Picking one of the crystals of three elements by its volume per atom

Our question: which of 9 crystals of three elements has a volume per atom of 12.7 Å³, within 0.5 Å³? We calculate the volume per atom for one candidate at a time, with PBEsol in VASP. Each candidate's mean atomic mass is known in advance. The table gives it:

```
candidate         mean atomic mass (u)
B3SbN2 (P3m1)                     30.4
MgCuSe2 (R3m)                     61.4
Li2WO4 (spinel)                   37.4
ZrInN2 (P4/mmm)                   58.5
Nb5CN4 (P-6m2)                    53.3
Ga5As4P (I-4m2)                   67.9
ScIn3O6 (R32)                     48.5
Au3Bi2Sb (P3m1)                  188.4
Ta2CuRu (I4/mmm)                 131.6
```

For crystals of three elements, past results show a trend. When the mean atomic mass is higher, the volume per atom is mostly larger as well. We let this guide the search.

1. We start with Ta2CuRu. The result is 15.0 Å³.
2. Above the target, so the next candidate should have a lower mean atomic mass. Ga5As4P, at 67.9 u, gives 22.1 Å³.
3. This is a setback. Ga5As4P took us away from the target, against the rule of thumb. The mean atomic mass alone does not decide the result. We go on. Since the value exceeds the target, the next candidate should have a lower mean atomic mass. This is Li2WO4, at 37.4 u, which yields 10.7 Å³.
4. A linear estimate gives a mean atomic mass of about 42.8 u. We choose ScIn3O6, whose mean atomic mass of 48.5 u is the closest remaining. The calculation gives 12.5 Å³.

That is our crystal. In total we made four runs.